Among 10 crystals of space group P-3m1, we want one with a formation energy of -1.66 eV/atom, give or take 0.10 eV/atom. The calculations use PBEsol in GPAW 26.7.0 and treat one candidate per run. The following table gives the mean nearest-neighbour distance for each candidate, as obtained in earlier calculations.

| candidate | mean nearest-neighbour distance (Å) |
|---|---|
| Bi2SbTe3 | 3.16 |
| TiTl2F6 | 2.11 |
| MgZn2O3 | 2.12 |
| Hf3Fe6Sn2C | 2.42 |
| Hf3CN2 | 2.27 |
| Li2AuCl3 | 2.59 |
| Ga3Pt2 | 2.53 |
| Ba2ZrTiTe6 | 2.97 |
| Hf2TiO6 | 2.11 |
| TiTaN2 | 2.16 |

To choose the next candidate, the workflow relies on earlier results for crystals of space group P-3m1: in these, a larger mean nearest-neighbour distance mostly comes with a higher formation energy.

1. For the first candidate, Li2AuCl3, the calculation gives -1.15 eV/atom.
2. The target lies below this result, so the search continues with Hf3Fe6Sn2C, which has a smaller mean nearest-neighbour distance of 2.42 Å. It yields 0.11 eV/atom.
3. The result for Hf3Fe6Sn2C does not follow the rule of thumb and moves away from the target. We keep in mind that the mean nearest-neighbour distance is not the only factor and go on. Since the value is too high, we pick Hf2TiO6, whose mean nearest-neighbour distance is smaller at 2.11 Å. The calculation gives -3.27 eV/atom.
4. The linear estimate from the last two results is a mean nearest-neighbour distance of about 2.26 Å. We take Hf3CN2, the nearest candidate left with 2.27 Å, and obtain -1.63 eV/atom.

That settles it after four runs: this crystal is the one we were looking for.